Tuning the minimum direct gap of RbF (rock salt) by varying the biaxial strain in the (111) plane

The question was at which biaxial strain in the (111) plane RbF (rock salt) would have a minimum direct gap of 7.650 eV, to within 0.009 eV. Calculations with HSE06 in PySCF were used to answer it. The crystal structures used here had been relaxed beforehand with PBEsol. For this question, the available settings were 0, +0.8, +1.6 and +2.4 %, and each run used one of these values.

The first setting tried was 0 %, and the result was 7.753 eV. The value from the first run was too high, and that run had been made at one end of the range of settings. This left only settings on one side, and of these +0.8 % was run next, giving 7.713 eV.

A linear estimate based on the last two runs gave about +2.06 %. The run at the nearest available setting, +2.4 %, gave 7.626 eV. From a straight line through the two most recent runs, the target lay at about +1.96 %. The next run was made at +1.6 %, the nearest available setting, and gave 7.670 eV. The search ended without a suitable setting. The target of 7.650 eV lay between the results for +1.6 % and +2.4 %, which are neighbouring settings, but neither result was within the tolerance. The closer one was +1.6 %, with 7.670 eV, and a straight line between the two results reached the target at about +1.96 %.